The task in this exercise is to find the pressure that brings the mean nearest-neighbour distance of K2GeSnCl6 (P4/mmm) to 2.667 Å, to within 0.008 Å, using PBEsol as implemented in VASP 6.6.1. Calculations are available only at the following settings: 0, 2, 4, 6 and 8 GPa.

The first run, at 0 GPa, gives 2.825 Å. Physics tells us that pressure usually brings the atoms closer together. With the current value too high, the search moves to 4 GPa, which gives 2.730 Å. A straight line through the last two runs reaches the target at about 6.7 GPa. The nearest available setting is 6 GPa, which gives 2.694 Å. From a linear estimate based on the last two results, the target lies near 7.5 GPa. At 8 GPa, the closest setting, the result is 2.663 Å. With this result inside the tolerance, the search ends after four runs.

Below, the runs just described are set out in the order they were performed.

| pressure (GPa) | mean nearest-neighbour distance (Å) |
|---|---|
| 0 | 2.825 |
| 4 | 2.730 |
| 6 | 2.694 |
| 8 | 2.663 |